# Search over biaxial strain in the (111) plane for a given mean nearest-neighbour distance in Zn3O4 (Fd-3m)

Calculations with PBEsol in VASP 6.6.1 serve to determine the biaxial strain in the (111) plane at which Zn3O4 (Fd-3m) reaches a mean nearest-neighbour distance of 1.9588 Å, within 0.0010 Å. Calculations can be carried out only at the following settings: -1.2, 0, +1.2 and +2.4 %.

The search starts at 0 %, which gives 1.9680 Å. Because stretching a crystal usually moves its atoms apart, a value that is too high indicates which side to search next. The choice is −1.2 %, giving 1.9587 Å. This meets the target of 1.9588 Å within the tolerance, and no further runs are needed after two runs.